**Finding the biaxial strain in the (0001) plane at which SiGe2Sn (R3m) has the desired density**

The aim is to find the biaxial strain in the (0001) plane at which the density of SiGe2Sn (R3m) comes to 5.05 g/cm³, within 0.02 g/cm³. Calculations with PBEsol in Quantum ESPRESSO are used for this. The available settings are limited to -3, -1.5, 0, +1.5 and +3 %, and no runs can be made at other values.

The first run, at -3 %, gives 5.13 g/cm³. The value obtained is too high. Physically, stretching a crystal usually lowers its density. The search accordingly proceeds to 0 %, with a result of 4.90 g/cm³.

The last two runs, joined by a straight line, point to about -2.0 %. At -1.5 %, the nearest setting available, the result is 5.01 g/cm³. Since -3 % and -1.5 % are neighbours among the available settings and bracket the target of 5.05 g/cm³ without either meeting the tolerance, no suitable setting exists. The better of the pair is -1.5 %, which gives 5.01 g/cm³. A linear fit between the two results puts the crossing at about -2.0 %.